Among 9 crystals of space group I4/mmm that contain gold, the one sought has a minimum optical phonon frequency of 59.24 cm⁻¹, allowing 2.00 cm⁻¹. Its minimum optical phonon frequency is obtained candidate by candidate with PBEsol in the unnamed plane-wave code. Known values of the bulk modulus from earlier calculations are collected for all candidates here.

```
candidate  bulk modulus (GPa)
NiAuSn                 129.84
Cu2AgAu                155.10
Ba3Au2O6               102.88
Nb8Au                  190.06
InCuAu2                138.44
AlAu2                  154.62
Nb2Au3                 193.07
V8Au                   202.39
AgAuSn                  99.27
```

Within crystals of space group I4/mmm that contain gold, earlier results link a higher bulk modulus to a higher minimum optical phonon frequency in most cases, which guides the choice of candidates.

Nb8Au comes first. Its minimum optical phonon frequency is 98.59 cm⁻¹. Since the result exceeds the target, NiAuSn follows, its bulk modulus being lower at 129.84 GPa. The result is 64.34 cm⁻¹. With the result too high, Ba3Au2O6 is chosen for its lower bulk modulus of 102.88 GPa. It returns 50.62 cm⁻¹. No match was found. Judging by the results gathered and the rule used to steer the search, the expected bulk modulus lies between 102.88 GPa and 129.84 GPa, but none of the candidates not yet tried falls within it. Of the crystals computed, NiAuSn came closest, at 64.34 cm⁻¹.